The goal is an ionisation energy of 5.751 eV for CrSiTe3 (single layer), give or take 0.020 eV. The question is what biaxial strain in its plane gets there. We use HSE06 calculations in VASP 6.6.1 to find out. The structures themselves were not relaxed here. That was done before, with PBE. Runs were possible at a fixed set of settings only. These were 0, +1, +2 and +3 %.

At 0 %, the calculation gives 5.378 eV. The search began at an extreme setting. The result came out too low. Only settings on one side can raise it, so +2 % is next. The new value is 5.633 eV. A linear estimate puts the target at roughly +2.9 %. We try +3 %, the nearest setting, and get 5.742 eV. The value is within the tolerance. No further runs are needed.